The task is to find, among 14 crystals that contain silver, a crystal whose density lies within 0.100 g/cm³ of 8.274 g/cm³. Candidates are calculated one after the other with MS0 in VASP.

The candidates are listed below together with their known mean atomic masses.

| candidate | mean atomic mass (u) |
|---|---|
| AgPN2 (I-42d) | 42 |
| In2AgAsSe2 (I-4m2) | 95 |
| InAgHg2Te4 (I-42m) | 142 |
| Sc2AgAsSe2 (I-4m2) | 72 |
| GaAgTe2 (I-42d) | 108 |
| AgBiTe2 (P4/mmm) | 143 |
| TlAgHg2Te4 (I-42m) | 153 |
| NaBeAgSnSe4 (I-4) | 72 |
| Ag3PS4 (I-42m) | 60 |
| InCd2AgSe4 (I-42m) | 95 |
| AlAgS2 (P6_3/mmc) | 50 |
| AlAgSe2 (I-42d) | 73 |
| AgGaS2 (I-42d) | 60 |
| Al2AgAsSe2 (I-4m2) | 66 |

Since earlier results for crystals that contain silver show a higher mean atomic mass mostly going with a higher density, the mean atomic mass is used to guide the choice.

1. Starting with GaAgTe2, the calculation gives 5.984 g/cm³.
2. This is too low, so a crystal with a higher mean atomic mass is next: AgBiTe2, whose mean atomic mass is 143 u. It gives 8.220 g/cm³.

The crystal therefore meets the condition, and no further candidates need to be checked.